Calculations with PBEsol, carried out in VASP, are used to find the biaxial strain in the (111) plane at which ScGa3 (Cu3Au type) has a product of resistivity and mean free path of 9.584 ×10⁻¹⁶ Ω m², to within 0.040 ×10⁻¹⁶ Ω m². At settings other than -2.25, -1.5, -0.75 and 0 %, no runs could be done.

The first run, at -1.5 %, gives 9.354 ×10⁻¹⁶ Ω m².

The result falls short of the target, and one run alone does not show which way the setting should change. A second run at -2.25 % gives 9.581 ×10⁻¹⁶ Ω m². Since this value satisfies the tolerance, the search terminates after two runs.